**The band gap across crystals that contain tellurium and how to locate a target value**

Using VASP with PBEsol0, we calculate the band gap of one candidate at a time until one of the 12 crystals that contain tellurium comes within 0.10 eV of 3.70 eV. Before these calculations, the structures had been relaxed with LDA, which is not the method used for the values here.

To guide the search we use the mean atomic mass, already known for each candidate and listed below.

```
candidate     structure  mean atomic mass (u)
PbTe           P6_3/mmc                 167.4
Zn5CdTe6           P3m1                 100.4
ZnTe           wurtzite                  96.5
K2Te       antifluorite                  68.6
HgZnTe2             R3m                 130.3
Pb4Te3Se           R-3m                 161.3
Cd2TeSe             R3m                 107.8
MgTe           wurtzite                  76.0
Cd2TeSe           P-4m2                 107.8
CdTe           wurtzite                 120.0
Sn4Te3Se           R-3m                 117.1
Ge4Te2SeS          C2/m                  82.1
```

Earlier results for crystals that contain tellurium suggest a trend: a higher mean atomic mass usually comes with a smaller band gap. The choice of candidates follows this trend. Our first calculation is for Ge4Te2SeS, with a result of 0.83 eV. That is too low, so we turn to a crystal with a lower mean atomic mass: K2Te, with 68.6 u. It gives 3.74 eV. This crystal meets the target of 3.70 eV within the tolerance, so it is the one we were looking for. The search took two runs.